We search for the biaxial strain in the (0001) plane at which the volume per atom of Ir (hcp) reaches 14.881 Å³ within 0.040 Å³, using LAK calculations in VASP. The available settings are limited to -2, -1, 0, +1 and +2 %.

We start at 0 % and obtain 14.705 Å³. The current value is too low. Since stretching a crystal usually gives it more volume, the next run uses +1 % and gives 14.892 Å³. This satisfies the tolerance, and the search concludes. An interpolation between the runs places exactly 14.881 Å³ at about +0.94 %.